Among 15 crystals that contain zirconium, the one with a formation energy of -1.61 eV/atom, within 0.10 eV/atom, is sought. The formation energy is calculated for one candidate at a time, with LAK in VASP 6.6.1.

For each candidate, mean nearest-neighbour distance has already been calculated. The results are given in the table.

```
candidate,mean nearest-neighbour distance (Å)
ZrNb3Si4 (Pm),2.54
ZrTiN2 (P-6m2),2.21
ZrNiSi2 (P4/mmm),2.73
ZrTiSi2 (Cmmm),2.64
BaSrZrTiO6 (F-43m),2.18
Zr5C2N3 (R-3m),2.32
ZrTiWSi6 (P2),2.56
ZrO2 (fluorite),2.22
SrCaZr2O6 (P4/mmm),2.25
Zr6FeTe2 (P-62m),2.85
Sr2ZrHfO6 (P4/mmm),2.24
CaZr2PbO6 (P4/mmm),2.24
ZrPb2O4 (I4/mmm),2.19
SrLiZrNbO6 (F-43m),2.18
ZrTiSi2 (P2/m),2.62
```

Among crystals that contain zirconium, a larger mean nearest-neighbour distance has mostly been found together with a higher formation energy. The choice of candidates is guided by this. The search begins with BaSrZrTiO6. It gives -3.56 eV/atom. The value is too low. The next candidate, ZrNb3Si4, has a larger mean nearest-neighbour distance (2.54 Å). For it, -0.64 eV/atom is obtained. The result is too high. A smaller mean nearest-neighbour distance is therefore sought. Zr5C2N3 is chosen (2.32 Å), and it gives -1.54 eV/atom. This crystal meets the requirement. The search is finished after three runs.